Screening films that contain antimony by ionisation energy

To find which of 12 films that contain antimony reaches an ionisation energy of 6.8 eV within 0.1 eV, calculations with LDA in CP2K are made candidate by candidate.

Listed below is the band gap of each candidate, taken from earlier calculations.

| candidate | crystal structure | film | band gap (eV) |
|---|---|---|---|
| BiSbTe2S(010) | Pm | 14.7 Å | 0.38 |
| NaSbO2(001) | C2/c | 8.7 Å | 1.61 |
| AlBSb2(11-20) | R3m | 4.0 Å | 1.14 |
| AlGaSbP(11-20) | R3m | 4.1 Å | 1.66 |
| AlIn2SbP2(010) | Imm2 | 10.7 Å | 0.34 |
| GaInSbP(11-20) | P3m1 | 8.4 Å | 0.93 |
| AlGaSbAs(11-20) | P3m1 | 8.3 Å | 1.04 |
| In2SbAs(110) | I-42d | 8.9 Å | 0.78 |
| BSbO4(100) | I-4 | 12.0 Å | 2.37 |
| Ga2SbP(11-20) | P3m1 | 4.1 Å | 1.46 |
| GaInSbN(11-20) | R3m | 3.9 Å | 1.48 |
| In3SbAsP(100) | Imm2 | 4.3 Å | 0.97 |

Earlier results for films that contain antimony show that those with a larger band gap mostly have a higher ionisation energy, which guides the choice among these candidates. First comes BiSbTe2S(010), with an ionisation energy of 5.0 eV. The value falls short, so the choice falls on a larger band gap: BSbO4(100) (2.37 eV) yields 6.7 eV. Since this is within the tolerance of the target value, this crystal is the one that was looked for, found after two runs.